Which of 16 crystals that contain zinc had a formation energy of -2.1241 eV/atom, within 0.0800 eV/atom? The formation energy was calculated for one candidate at a time with MACE-MPA-0 in MACE 0.3.16.

The mean nearest-neighbour distance of the candidates had been calculated before, and the values appear in the table below.

```
candidate       structure  mean nearest-neighbour distance (Å)
La4Zn8AsP3C4         I4mm                                2.314
ZnBeO2             Pmn2_1                                1.734
Mg2Zn2GeSn3O12         R3                                2.019
ZnCu2SiO4           P-3m1                                1.871
Ti2ZnAg            P4/mmm                                2.799
ZnCu3O4              Cmmm                                2.018
ZnHgC2O6              R-3                                1.494
ZnCd2Se2S              Cm                                2.482
Mg7Zn               P-6m2                                3.096
Zn6TeSe5              R32                                2.630
ZnCo3PdPt3           P4mm                                2.654
CaZnCd2O4            P3m1                                2.145
Mg2Zn                C2/m                                2.810
Zn2CdO3                C2                                2.040
MgZn3Te2Se2            Pm                                2.558
MgZnS2               P3m1                                2.385
```

This rule held for crystals that contain zinc in earlier results: those with a larger mean nearest-neighbour distance mostly had a higher formation energy. It shaped the order of the search.

First came MgZn3Te2Se2, and its formation energy turned out to be -0.6869 eV/atom.

With the result too high, the next pick was ZnBeO2, whose mean nearest-neighbour distance was smaller at 1.734 Å. It gave -2.1281 eV/atom.

That was close enough to -2.1241 eV/atom, so this crystal was the one the search had been looking for. It took two runs.